At which pressure does the change in volume per atom of ZrPbN2 (P3m1) reach −9.521 %, within 0.300 %? Calculations with PBE+D3(BJ) in VASP answer this. Runs can only be done at 1.5, 3, 4.5 and 6 GPa. Nothing in between is available.

The search begins at 4.5 GPa, with a result of −7.787 %. The first value lies above the target. Which way to move is not yet known, so a second run follows at 3 GPa, with −5.825 %.

A straight line through the two latest runs crosses the target at about 5.8 GPa. The run at 6 GPa, nearest to this, gives −9.469 %. That is close enough to the target of −9.521 %, so the search stops here after three runs.